# Mean nearest-neighbour distance of LuOs3B2 (P6/mmm) as a function of biaxial strain in the (10-10) plane

At which biaxial strain in the (10-10) plane does the mean nearest-neighbour distance of LuOs3B2 (P6/mmm) reach 2.317 Å, within 0.002 Å? Calculations with PBE in CP2K answer this. The data set covers -1.6, -0.8, 0, +0.8 and +1.6 % and no other settings.

We start at -1.6 %. This gives 2.308 Å.

So far the result is too low. We know that stretching a crystal usually moves its atoms apart. This points to 0 %, which gives 2.329 Å.

By a straight line through the last two points, the target lies at about -0.91 %. Nearest setting: -0.8 %. Result: 2.318 Å.

This matches the target of 2.317 Å within the tolerance. The search stops after three runs.